Which of 13 crystals of three elements has an effective electron mass of 0.21 mₑ, within 0.03 mₑ? The effective electron mass is calculated for one candidate at a time, with optB88-vdW in CP2K. The structures come from an earlier relaxation with PBEsol.

We already have the minimum direct gap of each candidate from earlier calculations. They are listed below.

\begin{tabular}{lrr}
\hline
candidate & structure & minimum direct gap (eV) \\
\hline
Sc5GaN6 & P2/m & 0.344 \\
BiSbS3 & C2 & 1.186 \\
LiCuCl2 & P4/mmm & 1.496 \\
LiAgCl2 & P4/mmm & 2.271 \\
LaLuO3 & P3m1 & 4.502 \\
B3PN2 & I-4m2 & 1.853 \\
ScInN2 & P-4m2 & 1.982 \\
Hf4SeS7 & R3m & 0.492 \\
MgMoN2 & P6\_3/mmc & 1.714 \\
Li4TiS4 & I-42m & 2.815 \\
Sc2AlN3 & I4/mmm & 0.423 \\
YIn2N3 & P-3m1 & 1.012 \\
Y3TaO7 & C222\_1 & 3.853 \\
\hline
\end{tabular}

Earlier results for crystals of three elements help here. In these, the effective electron mass is mostly larger when the minimum direct gap is larger. Hf4SeS7 is calculated first. Its effective electron mass is 0.28 mₑ. Above the target. The next candidate, Sc5GaN6, has a smaller minimum direct gap of 0.344 eV. It gives 0.23 mₑ. The search ends with Sc5GaN6. Its value of 0.23 mₑ meets the target.